## Search over pressure for a chosen volume per atom of Zr2Hf2CN3 (P3m1)

r2SCAN calculations in VASP are used to find the pressure at which Zr2Hf2CN3 (P3m1) has a volume per atom of 11.843 Å³, to within 0.010 Å³. Runs are limited to 0, 1.5, 3 and 4.5 GPa.

Run 1 at 0 GPa yields 12.044 Å³.

So far the result is too high. Because pressure lowers the volume per atom, the search moves to 1.5 GPa. The result there is 11.975 Å³.

On a straight line through the last two runs, the target falls at about 4.4 GPa. The run at 4.5 GPa, closest to that, gives 11.843 Å³.

This meets the target within the tolerance, and no further runs are needed.